Selecting by volume per atom among crystals of three elements

I sought, among 15 crystals of three elements, a crystal with a volume per atom of 22.294 Å³ within 0.500 Å³. The volume per atom was computed with MACE-MPA-0 in MACE, one candidate at a time.

To guide the search, I use the mean atomic mass, which is known for all candidates and given below.

```
candidate,structure,mean atomic mass (u)
TiAl4W,F-43m,56.6
MgAuSn,half-Heusler,113.3
CsLiI2,P-3m1,98.4
Co2NiPd,Cmmm,70.7
VGe2Sb,R3m,79.5
TiTaMo2,Cmm2,105.2
Al5GaAs6,P31m,54.5
InCuO,Aem2,64.8
Ca4P2O,I4/mmm,34.0
AlIn5N6,P31m,57.1
In3AgAu,C2,129.9
TiInN2,C2/m,47.7
RbRu2Ge2,Fddd,86.6
NbAlB4,Pmmm,27.2
Ga5SbAs4,Cm,77.0
```

Among crystals of three elements, a higher mean atomic mass has mostly gone together with a larger volume per atom in earlier results, and I let this guide my choice.

I began with In3AgAu, for which the volume per atom comes out as 23.654 Å³.

Too high. The next choice is therefore MgAuSn, with a lower mean atomic mass of 113.3 u. Its result is 23.012 Å³.

The straight line through the previous two points meets the target at a mean atomic mass near 94.7 u. I chose CsLiI2, at 98.4 u, as the nearest remaining candidate and found 41.457 Å³.

The result for CsLiI2 moved away from the target, contrary to the rule of thumb, so the mean atomic mass is evidently not all that matters. I continue the search nonetheless. Since the value exceeds the target, the next candidate should have a lower mean atomic mass. I chose NbAlB4 (27.2 u) and obtained 8.912 Å³.

From the last two results, a linear estimate gives a mean atomic mass of about 56.5 u for the target. The candidate left with the closest mean atomic mass is TiAl4W (56.6 u), and it gives 15.128 Å³.

On a linear estimate, the target corresponds to a mean atomic mass of about 90.5 u. Among the candidates not yet tried, RbRu2Ge2 is closest with 86.6 u. Its result is 22.517 Å³.

This crystal is the one sought, and six runs were enough to find it.